Among 12 films with (001) faces, the one with an ionisation energy of 6.818 eV, within 0.100 eV, is sought. The ionisation energy is calculated for one candidate at a time with LDA in GPAW. The crystal structures were relaxed beforehand with PBEsol.

The candidates are listed below together with their band gap, taken from earlier calculations.

| candidate | crystal structure | film | band gap (eV) |
|---|---|---|---|
| BaTiAg2Se4(001) | I222 | 12.6 Å | 0.68 |
| Bi2Se3(001) | Pnma | 11.4 Å | 1.04 |
| RbHgSe(001) | – | 7 Å, Rb at the surface | 0.92 |
| NaLaO2(001) | I4_1/amd | 14.2 Å | 2.14 |
| InS(001) | Pnnm | 3.9 Å | 1.33 |
| PtI2(001) | P2_1/c | 6.7 Å | 0.33 |
| RhAsTe(001) | P2_13 | 6.2 Å | 0.30 |
| SnF2(001) | P4_12_12 | 10.3 Å | 2.85 |
| ZrO2(001) | P2_1/c | 10.4 Å | 3.30 |
| AlGaO3(001) | C2/m | 11.1 Å | 1.87 |
| CaCl2(001) | – | 10 Å, Ca at the surface | 4.86 |
| LiAlO2(001) | P4_12_12 | 4.7 Å | 3.49 |

Candidates were chosen with reference to earlier results for films with (001) faces, which show that a larger band gap mostly goes with a higher ionisation energy.

A first calculation is performed for NaLaO2(001) and yields an ionisation energy of 3.520 eV.

This result is too low, so a crystal with a larger band gap is taken next: CaCl2(001), with a band gap of 4.86 eV. It gives 6.962 eV.

This result is too high, so a crystal with a smaller band gap is taken next: LiAlO2(001), with a band gap of 3.49 eV. It gives 6.396 eV.

No further candidate was identified. On the basis of the calculated values and the rule applied throughout the search, a band gap between 3.49 eV and 4.86 eV would be required, and no untried crystal lies in this range. The closest value obtained was 6.962 eV, for CaCl2(001).